The biaxial strain in its plane is varied until the minimum direct gap of WMoO6 (single layer) equals 1.98 eV to within 0.02 eV. Each run is a calculation with revTPSS in VASP 6.6.1. All calculations were performed on structures that had been relaxed beforehand with PBEsol. The set of admissible settings is restricted to -1.5, -0.75, 0, +0.75 and +1.5 %.

The search begins at 0 %, where the result is 2.21 eV. The target has been exceeded. A second point is needed to determine the direction, so a run at −0.75 % follows, giving 2.09 eV. A straight line through the last two runs reaches the target at about −1.44 %. The nearest available setting is −1.5 %, which gives 1.97 eV. This is sufficiently close to 1.98 eV, and the search concludes at this point.